# Tuning the volume per atom of AlIn6As7 (I-4m2) by strain along [110] under uniaxial stress

At which strain along [110] under uniaxial stress does the volume per atom of AlIn6As7 (I-4m2) come to 27.13 Å³, within 0.02 Å³? Calculations with PBEsol in the unnamed code answer this. Runs are available only at the following settings: -4.5, -3, -1.5 and 0 %.

Starting at -4.5 %, the calculation gives 27.01 Å³.

At this point the value is too low. We know that stretching a crystal usually gives it more volume. Following that, the next choice is -3 %, and the result is 27.12 Å³. That is within the tolerance of the target, so the search ends after two runs in total.